## A search of crystals of space group P4/mmm for a given formation energy

Out of 10 crystals of space group P4/mmm, I looked for one with a formation energy of -2.396 eV/atom, within 0.100 eV/atom. Each candidate was calculated in turn using PBE+U in VASP 6.6.1. Below is a table of the candidates with their mean atomic mass, which is already known.

| candidate | mean atomic mass (u) |
|---|---|
| K2CaV4O12 | 27.05 |
| SrV2TlO6 | 48.99 |
| RbKCo2F6 | 35.64 |
| Eu2Ga8Fe | 83.41 |
| Na2TaVO6 | 37.39 |
| CsKNiF4 | 43.81 |
| SmGdNi4B4 | 58.56 |
| Eu9Mg5Ni4 | 95.77 |
| Rb2MnCoF6 | 39.88 |
| Eu2In8Ni | 116.47 |

For crystals of space group P4/mmm, earlier results suggest that a higher mean atomic mass usually goes with a higher formation energy. This trend helped to decide which candidate to try next.

The calculation for Na2TaVO6, the first candidate, gives -2.632 eV/atom.

The result falls short of the target, so CsKNiF4 was chosen for its higher mean atomic mass (43.81 u). It gives -2.721 eV/atom.

CsKNiF4 gives a result further from the target, which goes against the rule of thumb and shows that the mean atomic mass is not all that counts. The search continues below. Since the result is too low, I moved to SrV2TlO6, whose mean atomic mass is higher at 48.99 u, and this gives -2.332 eV/atom.

The result is within the tolerance of the target, which means this is the crystal being looked for. The search took three runs.